For NiAu3 (Cu3Au type), the aim is to find the pressure at which the volume per atom comes to 16.03 Å³, within 0.04 Å³, using PBE calculations in VASP 6.6.1. Only the settings 0, 2, 4, 6 and 8 GPa were available for the runs.

A first run is made at 0 GPa and gives 16.22 Å³. It is known that pressure lowers the volume per atom. With the present value too high, the next run therefore uses 4 GPa, which yields 15.82 Å³. A straight line through the last two runs reaches the target at about 1.9 GPa. The nearest available setting is 2 GPa, and it gives 16.01 Å³. This is within the tolerance, so the search ends here.